## Search among crystals that contain calcium for a target formation energy

A formation energy of -3.4535 eV/atom, within 0.0800 eV/atom, is looked for among 13 crystals that contain calcium. Candidates are calculated singly with MACE-MPA-0+D3(BJ) in MACE.

Values of volume per atom, known for each candidate from previous calculations, are summarised in the following table.

| candidate | structure | volume per atom (Å³) |
|---|---|---|
| CaCu2O2 | I4_1/amd | 12.97 |
| CaAl2Ga2O7 | P-1 | 13.14 |
| Ca2TaBiO6 | P2_1/c | 13.99 |
| CaMg2ZnCd2O6 | Cm | 14.25 |
| CaSn3SeS3 | P4/mmm | 24.64 |
| Sr3CaNb2O9 | P-3m1 | 14.42 |
| BaCaCu4O4 | I-4m2 | 14.86 |
| CaSnO3 | cubic perovskite | 13.22 |
| Ca3SiO | Imma | 20.74 |
| Ca2ZrPbO6 | P4/mmm | 14.61 |
| BaCaTi2O6 | Fm-3m | 12.23 |
| SrCaZr2O6 | Cmmm | 13.80 |
| SrCaTi2O6 | P4/mmm | 11.78 |

Previous calculations on crystals that contain calcium mostly show a higher formation energy for those with a larger volume per atom. The search was guided accordingly.

CaSn3SeS3 is calculated first, and its formation energy comes out as -0.9504 eV/atom.

With the result above the target, SrCaZr2O6 is calculated next, as its volume per atom of 13.80 Å³ is smaller. This yields -3.4402 eV/atom.

This crystal matches the target of -3.4535 eV/atom within the tolerance and is taken as the result of the search.